Exercise: at which biaxial strain in the (001) plane does the density of AlB2PN2 (I-4m2) reach 3.15 g/cm³, within 0.01 g/cm³? Calculations with PBEsol in VASP answer this. The search is restricted to -2.4, -1.2, 0, +1.2 and +2.4 %, since no other settings can be run.

We begin at 0 % and obtain 3.20 g/cm³. Because stretching a crystal usually lowers its density, a result that is too high calls for +1.2 % next. It gives 3.15 g/cm³. The result meets the target 3.15 g/cm³ within the tolerance, so no further run is needed.